# Finding the pressure that gives Sr2ZrPbO6 (Fm-3m) a target band gap

Calculations with r2SCAN in VASP are used to find out at which pressure the band gap of Sr2ZrPbO6 (Fm-3m) equals 3.509 eV, to within 0.020 eV. Only the settings 0, 2.5, 5 and 7.5 GPa can be computed.

A first run is made at 0 GPa. It gives 3.162 eV. Because the first run was made at an extreme setting and came out too low, every remaining choice lies on one side of it. The workflow therefore moves to 2.5 GPa, and this run returns 3.345 eV. The last two results define a straight line that reaches the target at about 4.7 GPa. Since the closest setting available is 5 GPa, the next run uses it and gives 3.513 eV. This value matches 3.509 eV within the tolerance, which ends the search.